The aim here is a lattice parameter a of 3.4844 Å for ZrTe (NiAs type), accurate to 0.0100 Å, and the setting to vary is the share of Te replaced by Se. All runs use PET-OMat-S in UPET 0.3.1. The calculations are limited to a fixed set of settings, namely 0, 33.3, 50, 83.3 and 100 %, and no values in between are available.

A first run at 83.3 % yields 3.5402 Å. The value is above the target. With a single point the direction is not yet known, so a second run follows at 50 %. It gives 3.6482 Å. The step led away from the target, so we switch to 100 % on the other side, which gives 3.4892 Å. That meets the tolerance, and we can stop after three runs.